Search over biaxial strain in the (001) plane for a target mean nearest-neighbour distance in Mg2ZnO3 (Immm)

At which biaxial strain in the (001) plane does the mean nearest-neighbour distance of Mg2ZnO3 (Immm) come to 2.105 Å, within 0.001 Å? Calculations with rigid-ion Morse in LAMMPS are used to answer this. Only the settings 0, +1.5, +3 and +4.5 % were available for the runs.

The search begins at 0 %, with a result of 2.099 Å.

The value so far is too low. Since stretching a crystal usually moves its atoms apart, the next setting is +3 %, which gives 2.113 Å.

Drawing a straight line through the last two results puts the target at about +1.3 %. Of the available settings, +1.5 % is nearest, and it gives 2.105 Å.

That result lies close enough to 2.105 Å, so no further run is needed.